# Which biaxial strain in the (0001) plane sets the mean nearest-neighbour distance of VMn4Cr2W (R-3m) to a given value

Target: mean nearest-neighbour distance of VMn4Cr2W (R-3m) equal to 2.4146 Å within 0.0020 Å, varying biaxial strain in the (0001) plane. Method PBEsol, code SIESTA. There are no runs outside 0, +0.75, +1.5 and +2.25 %, so intermediate settings cannot be checked.

I began at +2.25 % and got 2.3742 Å. Too low at the extreme setting means the remaining settings are all on one side. The next run uses +0.75 % and returns 2.4041 Å. From a linear estimate the target lies at about +0.22 %, so next is 0 %, the closest available. It gives 2.4138 Å. That is within the tolerance of the target, so the search stops here after three runs.